## Finding the pressure at which Mg2SnO4 (spinel) reaches a given volume per atom

The target is a volume per atom of 10.887 Å³ for Mg2SnO4 (spinel), with a tolerance of 0.030 Å³. The setting to be varied is the pressure. All runs use PET-OMAD-S+D3(BJ) in UPET 0.3.1. Calculations are available only at the following settings: 0, 2.5, 5 and 10 GPa.

The first setting is 0 GPa. It gives 11.077 Å³.

The current value is too high. We recall that pressure lowers the volume per atom. This points to 2.5 GPa as the next setting, and the calculation gives 10.899 Å³. This is within the tolerance. No further run is needed.